### Selection among crystals of four elements by mean nearest-neighbour distance

The question is which of 15 crystals of four elements has a mean nearest-neighbour distance of 2.4806 Å, within 0.0400 Å. The mean nearest-neighbour distance is calculated for one candidate at a time with PBEsol in VASP. For all candidates the mean atomic mass is available in advance. It is listed below.

| candidate | structure | mean atomic mass (u) |
|---|---|---|
| TaMo3CN | Cm | 82 |
| Sc5Al2InN8 | I-4m2 | 32 |
| HfNbV2N4 | P3m1 | 54 |
| NaP3H2O9 | P-1 | 17 |
| Co2As2PCl | P2_1 | 56 |
| ZrSi3SnC3 | P3m1 | 41 |
| K2TaNbO6 | Pm | 45 |
| ZrTiPt2Si2 | Pmn2_1 | 98 |
| Mg2ScAl3O8 | R-3m | 22 |
| RuSnPb2O6 | C2/m | 73 |
| ZnSn2PbO6 | R3 | 61 |
| TaNb4C2N3 | P-6m2 | 62 |
| MnAl5Co2Ni2 | P4/mmm | 43 |
| AgCSN | R3m | 41 |
| ZnGaInTe4 | I-4 | 109 |

In earlier results for crystals of four elements, the mean atomic mass and the mean nearest-neighbour distance mostly rise together, a higher mean atomic mass corresponding to a larger mean nearest-neighbour distance. This trend directs the search. Starting with TaMo3CN, one obtains 2.0997 Å. Being below the target, the result points to a crystal with a higher mean atomic mass. For ZnGaInTe4, with 109 u, the calculation gives 2.6668 Å. A linear estimate from the last two results puts the target near a mean atomic mass of 100 u. The closest remaining candidate is ZrTiPt2Si2, with 98 u, which yields 2.5105 Å. Since this crystal matches the target of 2.4806 Å, the search concludes with it.